**Screening crystals that contain zinc for a chosen band gap**

Among 11 crystals that contain zinc, one with a band gap of 4.010 eV, within 0.100 eV, is sought. Candidates are calculated one at a time with evGW@r2SCAN in VASP 6.6.1. Before these calculations, all structures had been relaxed with HSE06. For all candidates the mean atomic mass is known beforehand:

```json
[
  {"candidate": "ZnS", "structure": "wurtzite", "mean atomic mass (u)": 48.7},
  {"candidate": "ZnS", "structure": "zinc blende", "mean atomic mass (u)": 48.7},
  {"candidate": "ZnSnAsP", "structure": "I2_12_12_1", "mean atomic mass (u)": 72.5},
  {"candidate": "ZnS", "structure": "P6_3mc", "mean atomic mass (u)": 48.7},
  {"candidate": "Mg3ZnSe4", "structure": "P-43m", "mean atomic mass (u)": 56.8},
  {"candidate": "ZnGeAs2", "structure": "I-42d", "mean atomic mass (u)": 72.0},
  {"candidate": "ZnSnAs2", "structure": "I-42d", "mean atomic mass (u)": 83.5},
  {"candidate": "Mg3ZnSe2S2", "structure": "Cmm2", "mean atomic mass (u)": 45.0},
  {"candidate": "Ba3ZnP2O", "structure": "P4/mmm", "mean atomic mass (u)": 79.3},
  {"candidate": "Mg3ZnS4", "structure": "P-43m", "mean atomic mass (u)": 33.3},
  {"candidate": "Mg3ZnSe2S2", "structure": "Pm", "mean atomic mass (u)": 45.0}
]
```

In earlier results for crystals that contain zinc, mean atomic mass and band gap mostly move in opposite directions, a higher mean atomic mass coming with lower values of band gap. The next candidate is chosen accordingly.

1. The first result, for Mg3ZnSe2S2 (Cmm2), is 4.479 eV.
2. This is more than the target, which points toward a higher mean atomic mass. ZnS (wurtzite), with 48.7 u, gives 4.021 eV.

This crystal is the one looked for, found after two runs.